Using GPAW 26.7.0 with PBE0@PBE, we calculate the minimum direct gap of 15 crystals that contain gallium one at a time, until one reaches 2.80 eV within 0.10 eV. Before these calculations, the structures were relaxed with a different method, PBE+D3(BJ). The table below lists the mean atomic mass of each candidate, which is already known.

```json
[
  {"candidate": "Al2Ga5InS8 (P3m1)", "mean atomic mass (u)": 48.37},
  {"candidate": "AlGaO3 (R3m)", "mean atomic mass (u)": 28.94},
  {"candidate": "GaInS2 (R3m)", "mean atomic mass (u)": 62.17},
  {"candidate": "AlGaB2N4 (Pmm2)", "mean atomic mass (u)": 21.79},
  {"candidate": "Ga2TeSe (P-3m1)", "mean atomic mass (u)": 86.50},
  {"candidate": "Ga5In3Se8 (Cm)", "mean atomic mass (u)": 82.80},
  {"candidate": "Ga2SeS (P-6m2)", "mean atomic mass (u)": 62.62},
  {"candidate": "Ga4Te3S (P3m1)", "mean atomic mass (u)": 86.72},
  {"candidate": "AlGaIn2N4 (Pmm2)", "mean atomic mass (u)": 47.80},
  {"candidate": "GaInSe2 (Cm)", "mean atomic mass (u)": 85.62},
  {"candidate": "Ga4In4Se5S3 (P3m1)", "mean atomic mass (u)": 76.83},
  {"candidate": "Ga6SeS5 (Cm)", "mean atomic mass (u)": 54.80},
  {"candidate": "Ga2In2Se3S (P3m1)", "mean atomic mass (u)": 79.76},
  {"candidate": "Ga7InTe3Se5 (P3m1)", "mean atomic mass (u)": 86.28},
  {"candidate": "GaIn3Te2Se2 (Cm)", "mean atomic mass (u)": 103.42}
]
```

The choice is guided by what earlier results show for crystals that contain gallium. Within this group, a higher mean atomic mass mostly comes with a smaller minimum direct gap. The calculation for Ga2In2Se3S comes first and gives 1.70 eV. That lies below the target, so we look for a lower mean atomic mass. The choice is Ga6SeS5, whose mean atomic mass is 54.80 u, and the result is 2.78 eV. With this, the target of 2.80 eV is met, and the search among the crystals ends.